Calculations with PBE in VASP determine at which pressure the lattice parameter c of Al2Cu3Rh3 (R-3m) reaches 20.600 Å, to within 0.020 Å. Calculations are available only at 0, 2, 4 and 8 GPa.

The first run, at 0 GPa, gives 20.872 Å. It is known that pressure usually shortens the lattice parameters. The value so far is too high, so the search continues with 4 GPa, which yields 20.591 Å. This is within the tolerance, so the search ends. Exactly 20.600 Å would follow at about 3.87 GPa, by interpolation between the runs.